Using UPET with PET-OMAD-S, we search for the share of Bi replaced by Sn at which the lattice parameter a of InBi (P4/nmm) equals 4.844 Å within 0.004 Å. Calculations can only be run at the following settings: 0, 6.25, 12.5 and 25 %.

At 6.25 %, the first calculation gives 4.867 Å.

The value is too high. A second run, at 12.5 %, is needed to see which direction helps, and it gives 4.853 Å.

The last step went in the right direction but not far enough, so the next run is at 25 %. It gives 4.831 Å.

No available setting meets the target. The results for the neighbouring settings 12.5 % and 25 % bracket 4.844 Å, yet both lie outside the tolerance. The best we can do is 12.5 %, which gives 4.853 Å, and linear interpolation puts the target at roughly 17.6 %.

The table below lists every run described above, in the order in which they were carried out.

<table>
<tr><th>share replaced (%)</th><th>a (Å)</th></tr>
<tr><td>6.25</td><td>4.867</td></tr>
<tr><td>12.5</td><td>4.853</td></tr>
<tr><td>25</td><td>4.831</td></tr>
</table>